Finding the biaxial strain in the (001) plane that gives SrTe (rock salt) the wanted volume per atom

We look for the biaxial strain in the (001) plane at which SrTe (rock salt) has a volume per atom of 38.985 Å³, within 0.100 Å³, and run SevenNet-0 calculations in SevenNet 0.13.0 to find it. We pick the answer from -1.5, 0, +1.5 and +3 %, because those are the only settings we can run.

At 0 %, the first calculation yields 38.065 Å³.

So far the result is too low. We know that stretching a crystal usually gives it more volume, so the next run uses +1.5 % and gives 38.952 Å³.

With this result inside the tolerance, the search is complete.